Screening of crystals that contain selenium for a target band gap

Which of 9 crystals that contain selenium has a band gap of 1.775 eV, within 0.070 eV? Candidates are calculated one after another with B3LYP, run in VASP. A separate PBE relaxation preceded these calculations.

Known in advance for all candidates is the mean atomic mass, given in the following table.

| candidate | structure | mean atomic mass (u) |
|---|---|---|
| VCu3Se4 | P-43m | 70 |
| Sc2SeO2 | I4/mmm | 40 |
| Ge2TeSe | R-3m | 88 |
| Hf4SeS7 | R3m | 85 |
| RbKSeBr6 | P4/nmm | 76 |
| GaCuSeS | I2_12_12_1 | 61 |
| ZrPbSeO2 | P4/mmm | 82 |
| Cd2TeSe | R3m | 108 |
| KNa3Se2 | P-4m2 | 44 |

Previous results for crystals that contain selenium indicate that a higher mean atomic mass mostly comes with a smaller band gap. Candidates were chosen with this in mind.

The first candidate is VCu3Se4, with a band gap of 2.154 eV. To bring the result down, ZrPbSeO2 is calculated next, with a higher mean atomic mass of 82 u. It gives 2.084 eV. Too high. Next comes Ge2TeSe, whose mean atomic mass is higher (88 u). Result: 1.126 eV. A straight line through the last two points meets the target at a mean atomic mass of about 84 u. Hf4SeS7 is taken as nearest, at 85 u, and gives 1.729 eV. The target of 1.775 eV is met by this crystal. The search is complete after four runs.